## A crystal with a chosen density, picked from crystals of two elements

Question: which of 11 crystals of two elements has a density of 9.2 g/cm³, within 0.3 g/cm³? The density is calculated with PET-OMat-S in UPET 0.3.1, one candidate at a time. The table lists the mean atomic mass of all candidates, known beforehand.

\begin{tabular}{lrr}
\hline
candidate & structure & mean atomic mass (u) \\
\hline
BeSe & NiAs type & 44 \\
ZrIn & CsCl type & 103 \\
SiB4 & R-3m & 14 \\
WB2 & R-3m & 68 \\
Rh3Te2 & Cmcm & 113 \\
TiAl3 & Cmmm & 32 \\
Co5Pd3 & P-6m2 & 77 \\
TiSn & NiAs type & 83 \\
V3Co & Pm-3n & 53 \\
LiPb & Fd-3m & 107 \\
ZnBi2 & I4/mmm & 161 \\
\hline
\end{tabular}

The choice follows a trend seen in earlier results for crystals of two elements. There, a higher mean atomic mass mostly means a higher density.

Run 1 is TiSn. Its density comes out as 6.2 g/cm³.

Below the target. A higher mean atomic mass is needed, so Rh3Te2 comes next, with 113 u. Its result is 10.2 g/cm³.

By a straight line through the two latest results, the target lies near a mean atomic mass of 106 u. LiPb is closest among the rest, at 107 u, and gives 6.9 g/cm³.

Status: no match. Expected mean atomic mass range: 107 u to 113 u, from the results so far and the search rule. Untried candidates in this range: none. Closest result: Rh3Te2, with 10.2 g/cm³.